## Which of the crystals of space group I-4 has the wanted band gap

Problem: find a crystal among 13 crystals of space group I-4 with a band gap of 1.17 eV, within 0.10 eV. Method: calculate the band gap with rSCAN in GPAW, candidate by candidate. These calculations use structures that had already been relaxed with PBEsol.

The following table gives the known mean atomic mass for each candidate.

| candidate | mean atomic mass (u) |
|---|---|
| In2HgTe4 | 134.4 |
| LaScAlInO6 | 42.2 |
| CaAl2Se4 | 58.6 |
| ZnAl2Se4 | 62.2 |
| Ga4As2PN | 59.2 |
| ScHf2TaO8 | 59.2 |
| Zr2SiGeO8 | 34.3 |
| GaInCu2Te4 | 102.8 |
| CdCu2SiSe4 | 72.9 |
| BaSrHfTiO6 | 54.7 |
| AlGaCu2Te4 | 91.8 |
| AlGaAg2Te4 | 102.9 |
| LaScAlBiO6 | 51.6 |

In crystals of space group I-4, as earlier results show, the band gap is mostly smaller where the mean atomic mass is higher. This points to which candidate to take.

For the first candidate, ScHf2TaO8, the calculation gives 4.18 eV. This is too high, so the next candidate should have a higher mean atomic mass: In2HgTe4, with 134.4 u. It gives 0.94 eV. The value falls short of the target, which points to a crystal with a lower mean atomic mass. AlGaAg2Te4 has 102.9 u, and its calculation gives 1.13 eV. This is the crystal we were looking for, so the search ends here.